The biaxial strain in the (0001) plane at which the volume per atom of TiCrAlC (P-3m1) reaches 12.82 Å³ within 0.03 Å³ is sought. It is determined by PBE calculations with GPAW. Only -2, -1, 0, +1 and +2 % are supported as settings for new runs.

At 0 %, a value of 12.48 Å³ is obtained.

It is known that stretching a crystal usually gives it more volume. With the current value too low, +1 % was therefore chosen next, and 12.66 Å³ was obtained.

The linear estimate based on the last two runs is +1.9 %. Taking the nearest available setting, +2 %, yields 12.84 Å³.

The search ends at +2 %, where 12.84 Å³ is obtained, meeting the target of 12.82 Å³ after three runs.